Among 16 crystals that contain indium, I look for one with a Fermi velocity of 1.993 ×10⁵ m/s, allowing 0.200 ×10⁵ m/s either way. Each candidate is calculated separately with PBEsol in VASP.

From earlier calculations I already know the mean nearest-neighbour distance of each candidate:

```
candidate  structure  mean nearest-neighbour distance (Å)
InAu3          P-3m1                               2.8212
AlInAsN         Pmm2                               2.1385
ScInP2        P4/mmm                               2.6650
YbInAu2      Heusler                               2.9571
InAg            Imma                               2.8630
In2TeSe         R-3m                               2.9622
InAg3          P-3m1                               2.8663
InAuO2          R-3m                               2.0720
InPd2Ge         C222                               2.6053
InSb            R-3m                               3.0193
In3Pb           Cmmm                               3.2687
GaInSbN          R3m                               2.1816
InAuPd2       P4/mmm                               2.8147
In2CoCu      Heusler                               2.7111
InAlSb2        P-6m2                               2.8047
InPt2Ir       P4/mmm                               2.7764
```

For crystals that contain indium, earlier results suggest that the Fermi velocity is mostly higher where the mean nearest-neighbour distance is larger. I let this guide the search.

1. I start with GaInSbN, whose Fermi velocity comes out as 5.284 ×10⁵ m/s.
2. Too high, so the next candidate should have a smaller mean nearest-neighbour distance. I pick InAuO2, with 2.0720 Å, which gives 1.917 ×10⁵ m/s.

This crystal meets the requirement, so no further candidates need to be checked.